Which of 11 crystals that contain tungsten reaches a density of states near the Fermi level of 0.783 states/eV per atom within 0.020 states/eV per atom? We answer this by calculating each candidate in turn with PBE in the unnamed plane-wave code. Each candidate already has a calculated mean nearest-neighbour distance, shown in the table.

| candidate | structure | mean nearest-neighbour distance (Å) |
|---|---|---|
| Ru6WMo | P-6m2 | 2.6963 |
| WMoN | Imma | 2.1252 |
| Ta3W4 | R3 | 2.7625 |
| WMoN2 | Pmm2 | 2.1758 |
| Au7W | Im-3m | 2.8420 |
| TiVWC | R3m | 2.2872 |
| WBiP | Pmn2_1 | 2.5652 |
| W2MoN3 | Immm | 2.1384 |
| WMo3N4 | P-3m1 | 2.1690 |
| WGe | P2_13 | 2.5090 |
| Ti2NbRu4W | Pmmm | 2.6608 |

Among crystals that contain tungsten, a larger mean nearest-neighbour distance mostly goes with a higher density of states near the Fermi level, according to earlier results. The search uses this to pick the next candidate.

For Au7W, the first candidate, we obtain a density of states near the Fermi level of 1.328 states/eV per atom. The result exceeds the target. We therefore pick TiVWC, whose mean nearest-neighbour distance is smaller at 2.2872 Å, and obtain 0.777 states/eV per atom. With this result the search finds its crystal and stops after two runs.